**How the biaxial strain in the (001) plane sets the density of Al2CoO4 (spinel)**

The question here is at which biaxial strain in the (001) plane the density of Al2CoO4 (spinel) comes to 4.28 g/cm³, to within 0.01 g/cm³. Calculations with PBEsol in GPAW 26.7.0 are used to find it. Only the following settings can be computed: 0, +1.2, +2.4 and +3.6 %.

We start with 0 % and obtain 4.40 g/cm³.
We know that stretching a crystal usually lowers its density. With the current value too high, this points to +1.2 % as the next setting, and the run there gives 4.36 g/cm³.
If we draw a straight line through the last two results, it meets the target near +3.6 %. We therefore run at +3.6 %, the closest available setting, and obtain 4.28 g/cm³.
Since this falls within the tolerance, the search ends after three runs.